This entry tracks a search over biaxial strain in the (0001) plane for Sc2GaIn2N5 (R3m). The target is an in-plane stress of 1.9 GPa within 0.4 GPa, and each run uses MACE-MPA-0 in MACE 0.3.16. We can run at -1, -0.5, +0.5 and +1 %, with nothing in between.

First run at +1 %: 3.8 GPa.

With the value too high and the fact that more stretching needs more tensile stress, +0.5 % is the next setting to run. It yields 2.0 GPa. That is within tolerance, so the search stops here.